This search goes through 12 crystals that contain gallium to find one with an elastic constant C44 of 64 GPa, within 2 GPa. The elastic constant C44 is calculated with MACE-MPA-0+D3(BJ) in MACE, one candidate at a time. Earlier calculations give the volume per atom of each candidate, listed in the table below.

| candidate | volume per atom (Å³) |
|---|---|
| Sc2GaInSe6 (P-3m1) | 25.58 |
| YGaO3 (P3m1) | 12.56 |
| GaAlP2 (P3m1) | 20.35 |
| GaBSbP (P3m1) | 19.25 |
| Al4GaInN6 (P3m1) | 11.39 |
| GaTe (P6_3mc) | 29.12 |
| Ga2In2Sb3As (R3m) | 30.22 |
| Ga8Te2Se3S3 (P3m1) | 24.95 |
| Ga5InAs6 (P3m1) | 23.88 |
| Ga2CdO4 (spinel) | 11.64 |
| AlGaIn2S6 (P-6m2) | 20.59 |
| GaAs (zinc blende) | 22.84 |

What do earlier results for crystals that contain gallium tell us? Mostly, a larger volume per atom goes together with a lower elastic constant C44, and we will let this guide the choice.

We begin with Sc2GaInSe6. Its calculated elastic constant C44 is 15 GPa. This is too low, so a crystal with a smaller volume per atom is taken next: YGaO3, with 12.56 Å³. It gives 64 GPa. This crystal matches the target, which ends the search after two runs.